For HfTaSnTe6 (P3m1), we are looking for the strain along [1-100] under uniaxial stress that gives a uniaxial stress of 0.852 GPa within 0.200 GPa. Each run is a rev-vdW-DF2 calculation in VASP 6.6.1. For now, the set of settings we can run is limited to -3, -1.5, +1.5 and +3 %.

First up is the run at -1.5 %, which gives -0.813 GPa. Our current value is too low, and more stretching needs more tensile stress. That tells us which side to search, so the next setting was +3 %, giving 1.643 GPa. A straight line through the last two runs reaches the target at about +1.6 %. The nearest setting we can use is +1.5 %, which gives 0.809 GPa. That is within the tolerance, so the search ends here after three runs.